## How the density of BaSrZr2O6 (P4/mmm) depends on pressure: status of the search

The question for BaSrZr2O6 (P4/mmm) is at which pressure its density reaches 5.92 g/cm³, within 0.01 g/cm³. I am answering it with PBEsol calculations in Quantum ESPRESSO 7.5. For this question I am limited to the settings 0, 1.5, 3, 4.5 and 6 GPa, and I cannot place runs between them.

At 0 GPa I get 5.82 g/cm³.

The value so far was too low. Since pressure raises the density, I moved to 1.5 GPa, on the side this points to, and obtained 5.87 g/cm³.

Drawing a straight line through the last two results, I estimate the target at roughly 3.0 GPa. I ran the closest available setting, 3 GPa, and got 5.92 g/cm³.

With that, the target of 5.92 g/cm³ is met within the tolerance, after three runs in total.